The question: at which biaxial strain in the (110) plane does the density of SrCaCo2O4 (I4/mmm) reach 5.013 g/cm³, within 0.007 g/cm³? We answer it with PBE calculations in VASP. The available settings are -0.75, 0, +0.75 and +1.5 %. No other values can be run.

The first run is at 0 %. It gives 5.107 g/cm³. So far the value is too high. Physics helps here: stretching a crystal usually lowers its density. The next run therefore uses +0.75 % and gives 5.059 g/cm³. From the last two runs, a linear estimate gives about +1.47 %. The closest setting we can use is +1.5 %. This gives 5.012 g/cm³. The tolerance is met, and no further run is needed.

Below are all the runs from above. They appear in the order in which they were made.

```
strain (%),density (g/cm³)
0,5.107
0.75,5.059
1.5,5.012
```